We look for a crystal among 11 crystals that contain scandium whose effective hole mass is 0.559 mₑ, to within 0.080 mₑ. Each candidate is calculated in turn, using LDA in CP2K 2026.2. All calculations start from structures that PBEsol had already relaxed. Earlier calculations provide one band gap per candidate. The table lists these values.

| candidate | structure | band gap (eV) |
|---|---|---|
| YSc2Ga3N6 | Cm | 1.4 |
| ScGaO3 | C2/c | 2.7 |
| Sc3Al2N5 | C2/m | 0.4 |
| Y2ScAlO6 | R-3 | 4.3 |
| ScGaBi2O6 | R-3 | 2.4 |
| YSc3B2N6 | Cm | 2.0 |
| YSc2In3N6 | Cm | 1.3 |
| YSc2Al2N5 | C2/m | 0.5 |
| LaScAl4Bi2O12 | P-42m | 2.3 |
| Sc2ZnO4 | spinel | 2.9 |
| YSc2Al3N6 | Cm | 0.8 |

Earlier results indicate a rule for crystals that contain scandium. Those with a larger band gap mostly show a larger effective hole mass. The search relies on this rule.

The search begins with YSc2Al2N5, which gives an effective hole mass of 0.419 mₑ. The result falls short of the target. So we choose YSc2Al3N6, whose band gap is larger at 0.8 eV. Its result is 0.510 mₑ. The tolerance is met by this crystal. The search took two runs in total.